At what biaxial strain in the (0001) plane does Si5Sn (P3m1) reach an in-plane stress of 1.6 GPa, within 0.2 GPa? Calculations with PBE in the unnamed code can answer that, as follows. Of all the settings one might want, only -1, -0.5, +0.5 and +1 % can actually be computed.

The first run, at +0.5 %, gives 0.9 GPa.

So far the result is too low, and because more stretching needs more tensile stress, the search moves to +1 %. That run gives 1.7 GPa.

That counts as a match for the target, and the search is finished after two runs.